**Tuning the thickness of a film with (100) faces to reach a chosen minimum direct gap for SiGeN2O (P2_1)**

Task: find the thickness of a film with (100) faces that gave SiGeN2O (P2_1) a minimum direct gap of 3.203 eV, to within 0.010 eV. The calculations were done with PBE in CP2K. All crystal structures had been relaxed beforehand with PBEsol. Calculations were limited to the settings 4.8, 9.6, 14.4 and 19.2 Å.

Starting at 4.8 Å, we found 2.919 eV. With the first run at the end of the available range and its result too low, every remaining candidate lay on one side. We took 14.4 Å next and obtained 3.168 eV. The last step went the right way but not far enough, so the next run was made further on, at 19.2 Å. It gave 3.204 eV. The value was within the tolerance of the target, which ended the search.

The table below lists every run described above, in the order in which it was carried out.

<table>
<tr><th>thickness (Å)</th><th>minimum direct gap (eV)</th></tr>
<tr><td>4.8</td><td>2.919</td></tr>
<tr><td>14.4</td><td>3.168</td></tr>
<tr><td>19.2</td><td>3.204</td></tr>
</table>